### BiSb3S6 (single layer): adjusting the biaxial strain in its plane to reach a set mean nearest-neighbour distance

Problem: at which biaxial strain in its plane does the mean nearest-neighbour distance of BiSb3S6 (single layer) reach 2.6275 Å, within 0.0007 Å? We answer this with LDA calculations in GPAW. Calculations are available only at the following settings: -0.8, 0, +0.8 and +1.6 %.

The first run, at +0.8 %, gives 2.6360 Å. This is too high. With one point we cannot tell which way to go, so a second run is made at −0.8 %. It gives 2.6407 Å. Wrong direction, then. A run at +1.6 %, on the opposite side, gives 2.6273 Å. We have reached the target of 2.6275 Å within the tolerance, so we stop.